**Searching among crystals of space group C2/m that contain antimony for a given density of states near the Fermi level**

The goal is a crystal with a density of states near the Fermi level of 0.52 states/eV per atom, within 0.01 states/eV per atom, from among 9 crystals of space group C2/m that contain antimony. Each candidate is computed separately using PBE+D3(BJ) in VASP.

Earlier calculations give the mean nearest-neighbour distance for every candidate. The values are as follows.

```json
[
  {"candidate": "Sb2AsPF", "mean nearest-neighbour distance (Å)": 2.3764},
  {"candidate": "InSb", "mean nearest-neighbour distance (Å)": 3.2166},
  {"candidate": "GaSbTe2Se", "mean nearest-neighbour distance (Å)": 2.8308},
  {"candidate": "NbSbCl8", "mean nearest-neighbour distance (Å)": 2.4138},
  {"candidate": "NbSbF8", "mean nearest-neighbour distance (Å)": 1.9786},
  {"candidate": "NbSbH8", "mean nearest-neighbour distance (Å)": 1.7470},
  {"candidate": "InSbTe3", "mean nearest-neighbour distance (Å)": 2.9755},
  {"candidate": "InSbSe3", "mean nearest-neighbour distance (Å)": 2.7657},
  {"candidate": "InSbTe2Se", "mean nearest-neighbour distance (Å)": 2.9270}
]
```

In earlier results for crystals of space group C2/m that contain antimony, the mean nearest-neighbour distance and the density of states near the Fermi level mostly rise together: a larger mean nearest-neighbour distance comes with a higher density of states near the Fermi level. The search uses this.

1. The first candidate is InSbTe3. Its density of states near the Fermi level comes out as 0.33 states/eV per atom.
2. To raise the value, a candidate with a larger mean nearest-neighbour distance is taken: InSb, at 3.2166 Å. The result is 0.52 states/eV per atom.

This crystal is the one sought, and the search ends.